Using PET-OMAD-S as run in UPET, calculations are performed for RbBr (rock salt) at several values of the pressure until its mean nearest-neighbour distance lies within 0.0100 Å of 3.4171 Å. The calculations are possible at the settings 0, 1.5, 3 and 4.5 GPa and at no others.

At 1.5 GPa, the first run gives a value of 3.3239 Å.

So far the value is too low. Since pressure usually brings the atoms closer together, the next setting should lie on the side that corrects this, and 0 GPa was chosen. It gave 3.4224 Å.

The value now agrees with the target of 3.4171 Å within the tolerance, and the search is complete after two runs.